This entry records a search among 11 crystals of two elements for a mean nearest-neighbour distance of 1.9892 Å, within 0.0300 Å. I run PBE in Quantum ESPRESSO for one candidate at a time.

For each candidate the table gives the known mean atomic mass.

\begin{tabular}{lrr}
\hline
candidate & structure & mean atomic mass (u) \\
\hline
LiCl & wurtzite & 21.20 \\
Co3Se4 & C2/m & 70.38 \\
MgO & wurtzite & 20.15 \\
SiGe7 & P3m1 & 67.06 \\
Au2Pt & Cmcm & 196.34 \\
CuRu & WC type & 82.31 \\
Sn3N4 & Fd-3m & 58.88 \\
BaH2 & fluorite & 46.45 \\
CoCu2 & fluorite & 62.01 \\
NbN & wurtzite & 53.46 \\
AgIr & R-3m & 150.05 \\
\hline
\end{tabular}

The choice is guided by earlier results for crystals of two elements, where a higher mean atomic mass has mostly come with a larger mean nearest-neighbour distance.

1. I start with CoCu2, which gives 2.3897 Å.
2. The result is too high. Next is MgO, whose mean atomic mass is lower at 20.15 u, and it gives 1.9930 Å.

This crystal meets the target within the tolerance, and I stopped after two runs.